### Effective electron mass across crystals that contain zinc

This page tracks a search among 12 crystals that contain zinc. The goal is an effective electron mass of 0.24 mₑ, give or take 0.02 mₑ. Candidates are calculated one by one with LDA in GPAW 26.7.0.

The minimum direct gap of every candidate is already known from earlier calculations. Here they are.

```
candidate     structure  minimum direct gap (eV)
ZnCd3S4            P3m1                     1.11
SrZn2P2           P-3m1                     0.89
TiZnN2             P3m1                     1.37
Mg2Zn3O5             Cm                     1.62
Zn2BeS3            P3m1                     2.83
Zn2Cd2SeS3         Pmm2                     1.01
ZnTe        zinc blende                     1.34
ZnAlBS4             I-4                     2.93
Zn3BeSeS3          P3m1                     2.44
ZnCdSeS             R3m                     1.06
MgZnO2             R-3m                     3.24
Na2MgZnAs2        P-4m2                     0.56
```

For crystals that contain zinc, earlier results link minimum direct gap and effective electron mass. A larger minimum direct gap usually means a larger effective electron mass. The choice follows that link.

1. Candidate 1 is MgZnO2. It gives 0.29 mₑ.
2. This is too high. So we pick a crystal with a smaller minimum direct gap: ZnAlBS4, at 2.93 eV. It gives 0.69 mₑ.
3. Against expectation, ZnAlBS4 lands further from the target. Other factors besides the minimum direct gap play a role. Since the value is too high, we look for a smaller minimum direct gap. Mg2Zn3O5 has 1.62 eV. It gives 0.25 mₑ.

This is the crystal the search was after. It took three runs to find it.